# Setting the band gap of SiGe (zinc blende) by thickness of a hydrogen-capped film with (110) faces

For SiGe (zinc blende), which thickness of a hydrogen-capped film with (110) faces gives a band gap of 2.5 eV within 0.1 eV? Calculations with PBE0@PBE in GPAW answer this. Structures were not relaxed in these runs. They had been relaxed earlier with PBEsol. We can run at 3.9, 5.9, 7.9 and 9.8 Å and at no other setting.

At 3.9 Å, the first calculation gives 3.5 eV. Run one was made at an extreme setting and came out too high. That leaves settings on one side only. 7.9 Å is next, with a result of 2.5 eV. The run at 7.9 Å gives 2.5 eV. This is within tolerance. Done in two runs.